The aim is to find the strain along [0001] under uniaxial stress at which the band gap of SiC (R3m) reaches 1.696 eV, within 0.020 eV. Calculations with PBE in Quantum ESPRESSO answer this. Calculations could be carried out at -3.6, -2.4, -1.2 and 0 % and at no other settings.

The first run, at 0 %, gives 1.867 eV. Since the first setting lies at one end of the range, a result that is too high leaves only one side open. The search moves to −2.4 %. This run gives 1.685 eV. With 1.685 eV at −2.4 %, the target is met. Two runs were needed in all.